Searching crystals that contain mercury for a target mean nearest-neighbour distance

Which of 11 crystals that contain mercury has a mean nearest-neighbour distance of 2.56 Å, within 0.01 Å? The mean nearest-neighbour distance is calculated with SCAN in GPAW, one candidate at a time.

Before the search begins, the mean atomic mass is already available for every candidate, as shown below.

| candidate | mean atomic mass (u) |
|---|---|
| SrHg2 (P6/mmm) | 162.93 |
| HgTe (zinc blende) | 164.09 |
| ZnHgSe2 (P-4m2) | 105.98 |
| HgS (zinc blende) | 116.33 |
| NiHg (CsCl type) | 129.64 |
| HgTe (wurtzite) | 164.09 |
| BaHgO2 (R-3m) | 92.48 |
| HgSe (zinc blende) | 139.78 |
| ZrCu2Hg (Heusler) | 104.73 |
| AlCuHg2Se4 (I-4) | 100.95 |
| AlCdCuHgSe4 (I-4) | 89.93 |

Within crystals that contain mercury, the mean nearest-neighbour distance has mostly been larger where the mean atomic mass is higher, according to earlier results. This rule, limited to crystals that contain mercury, steers the choice of candidates.

We begin with BaHgO2. Its mean nearest-neighbour distance comes out as 2.15 Å. Because this is too low, we try HgSe, which has a higher mean atomic mass (139.78 u), and obtain 2.67 Å. Joining the last two results by a straight line, the target falls at a mean atomic mass of roughly 129.77 u. Among those left, NiHg with 129.64 u is nearest, and its result is 2.69 Å. This is a step in the wrong direction. For NiHg the mean atomic mass did not predict the result well, which shows that other factors matter too. The search goes on. Since the result lies above the target, we turn to a crystal with a lower mean atomic mass. This is HgS, at 116.33 u, and it gives 2.56 Å. At 2.56 Å, the value for HgS is close enough to 2.56 Å, so the search is complete after four runs.